Using PET-OMat-S in UPET, the bulk modulus of 9 crystals of space group P2_1/c that contain sulfur is calculated one candidate at a time until one lies within 2 GPa of 32 GPa. The following table gives each candidate with its formation energy, taken from earlier calculations.

```
candidate  formation energy (eV/atom)
MnRhS4                         −0.529
La2SnPbS6                      −1.215
NiSeS                          −0.214
ZnCuS4                         −0.225
SrSnS2                         −1.313
Cu2BiS3                        −0.213
TiNbS4                         −1.011
BaPbS2                         −1.327
HfSnS4                         −0.820
```

The choice is guided by earlier results for crystals of space group P2_1/c that contain sulfur, in which a higher formation energy mostly coincides with a higher bulk modulus. The search begins with HfSnS4. Its bulk modulus is 61 GPa. The result exceeds the target. The next candidate therefore has a lower formation energy: La2SnPbS6 (−1.215 eV/atom), which gives 52 GPa. This lies above the target. With its lower formation energy of −1.327 eV/atom, BaPbS2 is calculated next and gives 28 GPa. A straight line through the last two results puts the target at a formation energy of about −1.308 eV/atom. Of the remaining candidates, SrSnS2 comes nearest (−1.313 eV/atom) and gives 32 GPa. This crystal satisfies the tolerance and is the one looked for, and the search concludes after four runs.